Tuning the minimum direct gap of AlBN2 (Pmm2) by varying the pressure

The aim was a minimum direct gap of 3.11 eV for AlBN2 (Pmm2), within 0.01 eV, by varying the pressure. Calculations used r2SCAN+D3(BJ) in GPAW 26.7.0. Only 0, 1.5, 3 and 4.5 GPa are available as settings for the runs.

The run at 1.5 GPa gives 3.02 eV.

Since the result is too low, we tried 4.5 GPa to see the trend. It gives 3.11 eV. This is within the tolerance, and the search ends.